**Finding the biaxial strain in the (001) plane at which ZrHfTiN3 (Imm2) reaches a target mean nearest-neighbour distance**

This section determines which biaxial strain in the (001) plane brings the mean nearest-neighbour distance of ZrHfTiN3 (Imm2) to 2.196 Å within 0.001 Å, using rev-vdW-DF2 in CP2K. Calculations are available only at -1.5, -0.75, 0, +0.75 and +1.5 %.

Beginning at 0 %, the calculation returns 2.201 Å.

It is known that stretching a crystal usually moves its atoms apart. Given a result that is too high, the search continued with -1.5 %, which gave 2.187 Å.

A straight line through the previous two results crosses the target at about -0.54 %. Taking the nearest available setting, -0.75 %, yields 2.195 Å.

With this result inside the tolerance, the search is complete.